The question is at which strain along [0001] under uniaxial stress the band gap of AlB2AsP2 (P3m1) reaches 0.419 eV, within 0.020 eV, and PBE calculations in Elk are used to find it. Only -1.2, 0, +1.2 and +2.4 % are available as settings for the runs.

The search begins at +1.2 %, which gives 0.472 eV. The value is above the target. With only one run there is no way to know which direction helps, so a second calculation at -1.2 % follows and yields 0.662 eV. A straight line through the last two runs reaches the target at about +1.9 %. The nearest available setting is +2.4 %, which gives 0.363 eV. The search ends without a match. Between +1.2 % and +2.4 %, two adjacent settings, the result passes through 0.419 eV, but neither falls within the tolerance. The nearer of the two is +1.2 %, giving 0.472 eV, and a linear estimate places the target near +1.8 %.